To find which of 15 crystals of space group Pm reaches a density of 12.600 g/cm³ (within 0.300 g/cm³), I calculated candidates one after the other using r2SCAN in the unnamed code. Here are the known values of the mean atomic mass for all the candidates.

```
candidate      mean atomic mass (u)
Pd7IrSi6Ge2                   78.18
Ni7IrSi6Ge2                   57.30
SiGe6Sn                       72.82
Ta5Nb3C2N2                   102.96
Zr2Hf4TiIrSi8                 85.07
NiAg5Sn2                     104.43
Al6In2As5N3                   50.51
ZrSi2N4                       29.06
Sc4GaInN6                     37.37
HfV3O8                        38.28
Pt7IrSi6Ge2                  116.97
AlGa2InPN3                    44.28
Si2Ge4SnPb                    84.07
IrRu7Si6Ge2                   75.84
MgCd5Te6                     112.66
```

Among crystals of space group Pm, a higher mean atomic mass has mostly gone with a higher density in earlier results. That steered which candidate I picked next.

The first candidate was IrRu7Si6Ge2, and its density came out as 9.139 g/cm³. Too low, so I picked MgCd5Te6, whose mean atomic mass of 112.66 u is higher. Its result was 5.342 g/cm³. With MgCd5Te6, the value went the wrong way despite the rule of thumb. The mean atomic mass evidently isn't the whole story. With the result too low, Pt7IrSi6Ge2 came next because of its higher mean atomic mass (116.97 u). It gave 12.720 g/cm³. Since this is within the tolerance, this crystal is the answer, found after three runs.